Target: a density of 6.9 g/cm³, within 0.2 g/cm³, among 13 crystals that contain titanium. Candidates are calculated sequentially with TPSS in VASP. The table below gives the known mean atomic mass of every candidate.

| candidate | structure | mean atomic mass (u) |
|---|---|---|
| TiAlPtRu | P4mm | 92.75 |
| CaTi2PbO6 | I-42m | 43.90 |
| Ti3VSi4 | Pmmm | 38.36 |
| CaZrTiPbO6 | F-43m | 48.24 |
| TiIr3 | Cu3Au type | 156.13 |
| Mg2HfTiO6 | Fm-3m | 37.10 |
| TiSiC2 | P6_3mc | 24.99 |
| TiRuSi | Pnma | 59.01 |
| HfTiO4 | I4_1md | 48.39 |
| Ba2HfTiO6 | Amm2 | 59.70 |
| ZrTiN2 | P-6m2 | 41.78 |
| TiMoN2 | P-3m1 | 42.96 |
| TiAg | P4/nmm | 77.87 |

Among crystals that contain titanium, a higher mean atomic mass has mostly gone with a higher density in earlier results. The search uses this to decide which candidate to try.

The first candidate is Ba2HfTiO6, with a calculated density of 7.2 g/cm³. Too high. The next choice is TiRuSi, whose mean atomic mass of 59.01 u is lower, and it yields 6.8 g/cm³. This is the crystal the search was looking for, so it ends here.